A search over biaxial strain in the (111) plane for a target band gap of CaF2 (fluorite)

We determine the biaxial strain in the (111) plane for which the band gap of CaF2 (fluorite) equals 7.189 eV within 0.009 eV, and we do so by running PBEsol calculations in Quantum ESPRESSO. We can only run the calculations at -1, 0, +1 and +2 %.

The first run, at 0 %, gives 7.242 eV.

The value lies above the target. Since a single run does not tell us the direction, we try +2 % next and obtain 7.123 eV.

A linear estimate from the last two points puts the target at about +0.9 %. The closest setting available is +1 %, and it yields 7.183 eV.

The search stops here, with three runs in total, because this value matches 7.189 eV closely enough.

Here are all the runs described above, listed from first to last:

```
strain (%),band gap (eV)
0,7.242
2,7.123
1,7.183
```